# Finding the right biaxial strain in the (001) plane for a chosen volume per atom in TiN (rock salt)

At which biaxial strain in the (001) plane does the volume per atom of TiN (rock salt) reach 9.344 Å³, within 0.020 Å³? Calculations with PBE+D3(BJ)-ATM in the unnamed plane-wave code can answer this. Runs were possible at a fixed set of settings only. These were -0.75, 0, +0.75 and +1.5 %.

The search begins at −0.75 %, with a result of 9.248 Å³. It is known that stretching a crystal usually gives it more volume. With the value too low, the search turns to 0 %. The result there is 9.356 Å³.

That meets the target of 9.344 Å³, so the search is over. Between the runs, interpolation places the exact target of 9.344 Å³ at around −0.083 %.